At what strain along [001] under uniaxial stress does LaYAl2O6 (I-42m) have a mean nearest-neighbour distance of 1.9951 Å, within 0.0020 Å? PBEsol runs in Quantum ESPRESSO 7.5 are used to find out. The available settings are -4.5, -3, -1.5 and 0 %, and nothing in between can be run.

Run one: -4.5 %, giving 1.9634 Å. The value so far is too low. Since stretching a crystal usually moves its atoms apart, the next setting is -3 %. It gives 1.9735 Å. The last two results, joined by a straight line, point to about +0.2 %. At 0 %, the closest setting, the value is 1.9949 Å. Close enough to 1.9951 Å. The search stops after three runs.